For CoPd3Si4 (Pm), the aim was to find the biaxial strain in the (001) plane at which the mean nearest-neighbour distance reaches 2.3435 Å, to within 0.0007 Å. The calculations were made with PBEsol in the unnamed plane-wave code. Runs are possible only at the following settings: -2.4, -1.2, 0, +1.2 and +2.4 %.

At 0 %, the first calculation gave 2.3515 Å. It is known that stretching a crystal usually moves its atoms apart. As the value was too high, the next run used -1.2 %, and the result was 2.3486 Å. A linear estimate from the last two runs places the target at about -3.3 %. I ran the nearest available setting, -2.4 %, and obtained 2.3436 Å. With this result the target is met within the tolerance, after three runs.